# Tuning the mean nearest-neighbour distance of Co2Ni2WSi7 (R3m) by biaxial strain in the (0001) plane

Question: at which biaxial strain in the (0001) plane does the mean nearest-neighbour distance of Co2Ni2WSi7 (R3m) reach 2.308 Å, within 0.001 Å? The answer is obtained from PBEsol calculations in VASP. Calculations are available only at -1, -0.5, 0, +0.5 and +1 %.

The search begins at 0 % with a result of 2.311 Å. The result is too high. The next setting, -0.5 %, was taken on the side indicated by the fact that stretching a crystal usually moves its atoms apart. It gave 2.308 Å. This satisfies the tolerance for the target value 2.308 Å, and the search ends after two runs.